At which pressure does the density of SrCaSn2O6 (Fm-3m) reach 6.07 g/cm³, within 0.01 g/cm³? Calculations with PET-OMAD-S in UPET are used to find out. Results can be obtained at 0, 2.5, 5 and 7.5 GPa, but not at intermediate settings.

The search begins at 0 GPa, which gives 5.81 g/cm³. So far the result is too low. It is known that pressure raises the density. The search therefore moves to 2.5 GPa, which gives 5.90 g/cm³. A straight line through the last two runs reaches the target at about 7.2 GPa. The nearest available setting is 7.5 GPa, which gives 6.07 g/cm³. This is within the tolerance, and the search ends.